The question is this. At which biaxial strain in the (001) plane does the volume per atom of WMoSb2P2 (Cm) reach 17.44 Å³, within 0.05 Å³? We answer it with calculations using r2SCAN in VASP 6.6.1. Runs can only be made at -2.4, -1.2, 0, +1.2 and +2.4 %.

A first calculation at 0 % gives 17.95 Å³. Here the result is too high. Since stretching a crystal usually gives it more volume, we can tell where to look rather than guess. The next run uses -1.2 %, and it yields 17.68 Å³. From the last two points, a straight line predicts the target at roughly -2.3 %. At -2.4 %, the nearest available setting, we get 17.42 Å³. That is close enough to 17.44 Å³, and we can stop here.